## A search among crystals of three elements for a chosen minimum direct gap

I searched 15 crystals of three elements for a minimum direct gap of 3.374 eV, allowing 0.200 eV. The calculations were made with PW91 in GPAW 26.7.0, one candidate after another. For the structures themselves, I relied on an earlier relaxation with PBEsol. Each candidate's mean atomic mass, known in advance, is given below:

| candidate | mean atomic mass (u) |
|---|---|
| Hf3TiO8 (C222) | 59.3 |
| ScGaO3 (R3c) | 32.5 |
| NbBiO4 (Cmmm) | 61.0 |
| Y3ScO6 (R3) | 40.8 |
| ZnCO3 (R-3c) | 25.1 |
| Sc3AlO6 (Cm) | 25.8 |
| Hf2SnO6 (P-3m1) | 63.5 |
| HfTiO4 (Cm) | 48.4 |
| HfTiO4 (I4_1md) | 48.4 |
| GaAlSb2 (R3m) | 85.1 |
| ZrTiO4 (Cmmm) | 33.8 |
| RbMgF3 (cubic perovskite) | 33.4 |
| AlGa4As5 (I-4) | 68.0 |
| LuSeF (R-3m) | 91.0 |
| Al3Sb2P (Cmc2_1) | 59.2 |

For crystals of three elements, earlier results indicate that the minimum direct gap is mostly smaller where the mean atomic mass is higher. The choice of candidates followed this.

The search began with ScGaO3, which gave 4.017 eV. This value is too high. A higher mean atomic mass was called for, so I chose Y3ScO6, at 40.8 u, which gave 4.752 eV. With Y3ScO6 the result moved the wrong way, contrary to expectation from the mean atomic mass. Other factors evidently play a part, and I carried on with the search. To bring the value down, the next crystal needed a higher mean atomic mass. I took Al3Sb2P, with 59.2 u, and the result was 1.417 eV. This value is too low. A lower mean atomic mass was called for, so I chose HfTiO4 (Cm), at 48.4 u, which gave 3.251 eV. This is the crystal sought. The search took four runs in total.